Which of 12 crystals of three elements has a longitudinal speed of sound of 5.901 km/s, within 0.200 km/s? The longitudinal speed of sound is calculated for one candidate at a time with PBEsol in Quantum ESPRESSO 7.5. The mean atomic mass is known for all candidates and is given below.

| candidate | structure | mean atomic mass (u) |
|---|---|---|
| SrAsH | R3m | 55 |
| AlIn3P4 | P-4m2 | 62 |
| Zr2TaB6 | R-3m | 48 |
| CsRb2I3 | P-3m1 | 114 |
| Sc4AlRu3 | Im-3m | 64 |
| HfTiC2 | P4/mmm | 63 |
| Pb2SeS | R-3m | 131 |
| Sc3Au2Pt | P-3m1 | 121 |
| KAg3Cl4 | Pm-3m | 63 |
| AlIn2Sb3 | P3m1 | 104 |
| LiMgAs | half-Heusler | 35 |
| Ca3AsBr3 | Pm-3m | 62 |

Earlier results for crystals of three elements show that those with a higher mean atomic mass mostly have a lower longitudinal speed of sound. This rule guides the choice of the next candidate. The first candidate is AlIn2Sb3. Its longitudinal speed of sound comes out as 3.824 km/s. The result is below the target. The next choice is a crystal with a lower mean atomic mass: Sc4AlRu3, at 64 u. It gives 5.845 km/s. This result is within the tolerance, so this is the crystal being sought.